The formation energy is to be calculated with rev-vdW-DF2 in CP2K, one crystal at a time, until one of 11 crystals that contain vanadium is found with a value of -0.66 eV/atom, within 0.04 eV/atom. The mean nearest-neighbour distance of each candidate is known from earlier calculations and is listed in the table below.

| candidate | mean nearest-neighbour distance (Å) |
|---|---|
| Nb2V2WC5 (R-3m) | 2.151 |
| NbVWSi6 (P2) | 2.518 |
| TiTaVC3 (Imm2) | 2.135 |
| Ta2VC3 (P-3m1) | 2.171 |
| TiTaVB3 (Imm2) | 2.198 |
| HfNbVSi6 (P2) | 2.554 |
| V2WMo2C5 (R-3m) | 2.128 |
| Ti3VW2N6 (Amm2) | 2.106 |
| TaNbVSi6 (P2) | 2.534 |
| Ti2V2WC5 (R-3m) | 2.123 |
| TaV2N3 (P-6m2) | 2.105 |

In earlier results for crystals that contain vanadium, those with a larger mean nearest-neighbour distance mostly also had a higher formation energy. This trend is used to decide which candidate to try next.

1. V2WMo2C5 is calculated first, and its formation energy is -0.16 eV/atom.
2. The result lies above the target, which points to a smaller mean nearest-neighbour distance. The next candidate is Ti3VW2N6, with 2.106 Å, and it gives -1.35 eV/atom.
3. The value is too low, so the search turns to a larger mean nearest-neighbour distance: Ti2V2WC5, at 2.123 Å, gives -0.65 eV/atom.

This crystal is the one that was looked for, so the search ends here.